The aim is to find, among 12 crystals that contain germanium, one whose maximum zone-centre phonon frequency without LO shift equals 223.72 cm⁻¹ within 10.00 cm⁻¹. Candidates are calculated one at a time with LDA, using CP2K. For each candidate, the volume per atom from earlier calculations is given below.

```
candidate  structure  volume per atom (Å³)
GeSn2C          P3m1                 20.76
Si5GeSn2        Cmm2                 22.78
GeSnS2            Pm                 20.83
SiGe7           Pmm2                 21.51
LaYGeI2          R3m                 32.90
Si2Ge3Sn       I-4m2                 22.60
HgGeTeSe      P4/mmm                 24.13
Si4GeSn3          Cm                 24.41
GeSn2C         P-4m2                 20.65
GeSb2Te3S        R3m                 27.47
Ge3Sn          P-3m1                 24.51
MnCo2Ge      Heusler                 10.94
```

For crystals that contain germanium, earlier results indicate that the maximum zone-centre phonon frequency without LO shift is mostly lower where the volume per atom is larger. This trend guides the search.

The first candidate is GeSn2C (P-4m2), with a calculated maximum zone-centre phonon frequency without LO shift of 491.49 cm⁻¹.

The value is too high. We therefore turn to LaYGeI2, whose volume per atom is larger at 32.90 Å³, and obtain 204.78 cm⁻¹.

This is below the target, so a crystal with a smaller volume per atom is next: GeSb2Te3S, with 27.47 Å³. It gives 216.91 cm⁻¹.

It is the crystal that was looked for, and the search ends here.